The question is which of 14 crystals of space group P1 has a formation energy of -1.84 eV/atom, to within 0.10 eV/atom. The formation energy is calculated for one candidate at a time with SevenNet at the SevenNet-l3i5+D3(BJ) level. Earlier calculations give the mean nearest-neighbour distance of each candidate, as listed in the table below.

| candidate | mean nearest-neighbour distance (Å) |
|---|---|
| ZrHf2Si3O12 | 1.7165 |
| HfTi3Se8 | 2.5356 |
| HfSi2PbN4O2 | 1.7832 |
| Ta6NbSbN8O8 | 1.9490 |
| ZrHfSi2N4O2 | 1.7768 |
| ZrTi3O8 | 1.9110 |
| ZrSi4GeN8 | 1.7608 |
| HfTiSi2N4O2 | 1.7390 |
| Si2Sb2Te3S3 | 2.3821 |
| Al5Ga2InSb4As4 | 2.5261 |
| Mg3ZnSi2Sn2O12 | 1.8411 |
| Si11GeN16 | 1.7340 |
| Al3InP2O10 | 1.6718 |
| Mg4SiGe3N8 | 1.8789 |

For crystals of space group P1, previous results indicate that the formation energy tends to be higher when the mean nearest-neighbour distance is larger. This tendency informs which candidate is tried.

The first candidate is ZrSi4GeN8, whose formation energy comes out at -0.94 eV/atom. As the result exceeds the target, the next candidate should have a smaller mean nearest-neighbour distance. Al3InP2O10, with 1.6718 Å, yields -2.50 eV/atom. A linear estimate places the target at a mean nearest-neighbour distance of about 1.7095 Å, and the remaining candidate nearest to it is ZrHf2Si3O12, whose mean nearest-neighbour distance is 1.7165 Å. Its result is -3.01 eV/atom. The calculation for ZrHf2Si3O12 runs counter to the rule of thumb and takes the result further from the target. Clearly, the mean nearest-neighbour distance is not the whole story, and the search continues. As the result falls short of the target, the next candidate should have a larger mean nearest-neighbour distance. HfTiSi2N4O2, with 1.7390 Å, yields -1.83 eV/atom. As the value lies within the tolerance of the target, this crystal is the one sought, found after four runs.